Using PBEsol in GPAW 26.7.0, we calculate the mean nearest-neighbour distance of one candidate at a time, looking among 11 crystals that contain boron for one that gives 2.024 Å within 0.020 Å. For every candidate, the mean atomic mass is already known. The table lists it.

| candidate | mean atomic mass (u) |
|---|---|
| SrSiB12 (P4/mmm) | 18 |
| CrAl2B2 (Imm2) | 26 |
| TaV3B4 (P-1) | 47 |
| Ga2BAs3 (I-4m2) | 63 |
| VReB4 (P-6m2) | 47 |
| Al3Ga2BAs6 (P31m) | 57 |
| CrMoB4 (P-6m2) | 32 |
| Al2BN3 (P3m1) | 18 |
| Ba2CaB2O6 (C2/m) | 39 |
| In2B3N5 (Imm2) | 33 |
| MnFe2PtB2 (Cmm2) | 64 |

A useful pattern from earlier results: among crystals that contain boron, a higher mean atomic mass mostly comes with a larger mean nearest-neighbour distance. We will use this as a guide.

First up is MnFe2PtB2, for which we obtain 2.175 Å. The result is above the target. Following the rule of thumb, we move to a lower mean atomic mass and choose Al3Ga2BAs6 (57 u), which gives 2.296 Å. The result for Al3Ga2BAs6 moved away from the target, against the rule of thumb. So the mean atomic mass is not all that counts, and we go on with the search. We are above the target, so we go to Ba2CaB2O6, whose mean atomic mass of 39 u is lower. This gives 1.721 Å. Too low. The next candidate should have a higher mean atomic mass, so we take TaV3B4, at 47 u, and get 2.019 Å. We are now close enough to the target of 2.024 Å, and this crystal is the one we wanted.